Target: an ionisation energy of 5.743 eV, within 0.040 eV. Candidates: 12 sheets that contain selenium. Each is calculated in turn with PBE+D3 in GPAW. All geometries come from an earlier relaxation with PBE+D3(BJ). Known values of the band gap, from earlier calculations:

| candidate | form | band gap (eV) |
|---|---|---|
| Sb2Se3 | 2 layers | 0.76 |
| BiSbTeSe2 | single layer | 0.96 |
| Ga2SeS | 2 layers | 1.86 |
| Sb4Te3Se3 | single layer | 0.38 |
| Bi2Se3 | single layer | 0.93 |
| SnSe2 | turned 180°, Se over Se | 0.66 |
| BiSb3Te5Se | 2 layers | 0.36 |
| As2Se3 | 2 layers | 0.76 |
| InCuP2Se6 | single layer | 0.61 |
| Bi2Sb2Te5Se | single layer | 0.81 |
| ZnSe | 2 layers | 2.02 |
| GaIn2Se3 | single layer | 1.62 |

The choice is guided by earlier results for sheets that contain selenium: where the band gap is larger, the ionisation energy is mostly higher as well.

Starting with Sb2Se3 gives 4.779 eV. Too low. Next comes ZnSe, with a larger band gap of 2.02 eV. Result: 5.765 eV. The result lies within the tolerance, so this is the crystal being sought.